For B4AsP2N (Amm2), we search for the pressure at which the lattice parameter a equals 3.0684 Å within 0.0040 Å. All runs use PBE in CP2K 2026.2. Only 0, 4, 8 and 12 GPa are available as settings for the runs.

We begin with 8 GPa. The result is 3.0882 Å.

We know that pressure usually shortens the lattice parameters. With the current value too high, this points to 12 GPa, which yields 3.0657 Å. The result meets the target 3.0684 Å within the tolerance, and we stop here after two runs.